The aim is to find which of 15 crystals that contain sulfur has a formation energy of -0.819 eV/atom within 0.030 eV/atom. Calculations with LDA in CP2K 2026.2 treat the candidates one after the other. Earlier calculations provide the mean nearest-neighbour distance of each candidate, listed in the following table.

<table>
<tr><th>candidate</th><th>structure</th><th>mean nearest-neighbour distance (Å)</th></tr>
<tr><td>CuSnS2</td><td>P4mm</td><td>2.404</td></tr>
<tr><td>In4Te2SeS</td><td>P3m1</td><td>2.688</td></tr>
<tr><td>GaInS2</td><td>P4/mmm</td><td>2.679</td></tr>
<tr><td>InTlS2</td><td>P6_3/mmc</td><td>2.744</td></tr>
<tr><td>Zn4Te2SeS</td><td>P-42m</td><td>2.422</td></tr>
<tr><td>MoSO</td><td>P4/nmm</td><td>2.229</td></tr>
<tr><td>AlGaS3</td><td>R32</td><td>2.362</td></tr>
<tr><td>Al2HgS4</td><td>I-4</td><td>2.284</td></tr>
<tr><td>Cd3Se2S</td><td>P3m1</td><td>2.562</td></tr>
<tr><td>Zn5PbSe3S3</td><td>Cm</td><td>2.360</td></tr>
<tr><td>Ge4SnTe2S3</td><td>I4mm</td><td>2.587</td></tr>
<tr><td>Sc2GeTe2S2</td><td>R3m</td><td>2.580</td></tr>
<tr><td>TiSn3Te4S4</td><td>R3m</td><td>2.593</td></tr>
<tr><td>ScAgP2S6</td><td>P-31c</td><td>2.148</td></tr>
<tr><td>Ca3SO6</td><td>P2_1/m</td><td>1.850</td></tr>
</table>

The choice follows a trend from earlier results: among crystals that contain sulfur, a larger mean nearest-neighbour distance mostly comes with a higher formation energy.

For CuSnS2, the first candidate, the calculation gives -0.252 eV/atom.

A smaller mean nearest-neighbour distance should lower the result, so we calculate ScAgP2S6, with 2.148 Å, and find -0.815 eV/atom.

This makes it the crystal sought, and the search stops here.